To find the strain along [001] under uniaxial stress that gives Mg2SiO4 (spinel) a band gap of 4.73 eV (within 0.01 eV), I ran a series of WC calculations in SIESTA. For the structures themselves, a relaxation with PBEsol was done first, and these calculations start from it. Only the following settings can be run: 0, +0.8, +1.6 and +2.4 %.

The first calculation is at 0 % and yields 4.85 eV.
The first run used a setting at one end of the range, and its value came out too high. That leaves only the settings on one side, so the next run uses +1.6 %. It gives 4.73 eV.
That is within tolerance of the target, so the search stops here.